So, for Pb5Te2S3 (R-3m): which biaxial strain in the (0001) plane brings its mean nearest-neighbour distance to 3.0304 Å, to within 0.0020 Å? We'll work it out with PBEsol, using VASP. We can only run it at -1.6, -0.8, 0, +0.8 and +1.6 %, so those are the settings to pick from.

The first run, at 0 %, gives 3.0147 Å. We know that stretching a crystal usually moves its atoms apart. With the current value too low, the sensible next step is +1.6 %, and that gives 3.0302 Å. This is close enough to 3.0304 Å, within the tolerance, so the search is done after two runs.